Minimum direct gap among crystals that contain indium

Calculations with HSE06 in VASP, done one candidate at a time, are used to find which of 13 crystals that contain indium has a minimum direct gap of 0.870 eV within 0.100 eV. Relaxed structures served as input, obtained beforehand with PBE.

The table lists the candidates with their known mean atomic masses.

```
candidate    structure  mean atomic mass (u)
In4AsP3          P-4m2                    78
NaMn2InS4        I-42m                    47
ScIn2BN4            Pm                    43
Sc2AlIn2BN6         Cm                    37
Al3In2BN6         P3m1                    34
GaIn5P6             Pm                    69
AlIn2P3          I-4m2                    58
In3BN4              Pm                    51
Sc2AlInN4         Cmmm                    36
AlInSbP           Pmm2                    74
YScAlInO6           R3                    37
InS               Pnnm                    73
In6SbAs4P           R3                    95
```

Within crystals that contain indium, earlier results link a higher mean atomic mass to a smaller minimum direct gap in most cases, which guides the choice of candidates.

Starting with In6SbAs4P gives 0.304 eV.

The value is below the target. A candidate with a lower mean atomic mass, AlInSbP at 74 u, gives 0.787 eV.

The search ends here, since this crystal meets the target of 0.870 eV.